The target is a band gap of 1.35 eV for Al5BPN5 (P3m1), with a tolerance of 0.01 eV, and the setting to be varied is the strain along [0001] under uniaxial stress. The calculations are done with PBEsol in SIESTA 5.4.2. The crystal structures were not relaxed with the method used for the properties but, in a preceding step, with LDA. Only the settings 0, +0.8, +1.6 and +2.4 % are available for the runs.

The search begins at 0 %, where the result is 1.45 eV. With the first run at an extreme setting and its value too high, all remaining choices lay on one side. Of these, +1.6 % was taken next. Its result was 1.25 eV. The last two runs define a straight line that crosses the target at about +0.80 %. Of the available settings, +0.8 % is closest, and it yields 1.35 eV. This result lies close enough to the target, so no further runs are needed.